Here the question is which of 11 crystals of four elements has a minimum direct gap of 1.580 eV, within 0.100 eV. To answer it, I calculate the minimum direct gap with r2SCAN in the unnamed plane-wave code, one crystal at a time. The geometries were fixed in advance by a relaxation with LDA, and these calculations used them as they were. The mean atomic mass of each candidate is already known and is listed below.

```
candidate    structure  mean atomic mass (u)
LaScNb2O8           C2                    41
Y2ScGaN4          R-3m                    44
LaYNb2O8            C2                    45
ZrSiGe2O8         C2/m                    33
Y4Te4SeS          Imm2                    98
ScAlGa2O6           Cm                    31
In2CdSiO6         I4/m                    47
ZnCd2Te2Se        Imm2                   104
InBiSO2           I4mm                    78
Ga2In2N3F3          R3                    47
Be2Cd2HgTe5        R3m                   108
```

I choose the next candidate using a trend from earlier results: in crystals of four elements, a higher mean atomic mass mostly comes with a smaller minimum direct gap.

I begin the search with LaScNb2O8 and obtain a minimum direct gap of 3.910 eV. Too high, so the next candidate should have a higher mean atomic mass. I pick Y4Te4SeS, with 98 u, which gives 1.210 eV. To bring the value up, I go to a crystal with a lower mean atomic mass: InBiSO2 (78 u). It gives 1.528 eV. That matches the target of 1.580 eV, and I stop after three runs.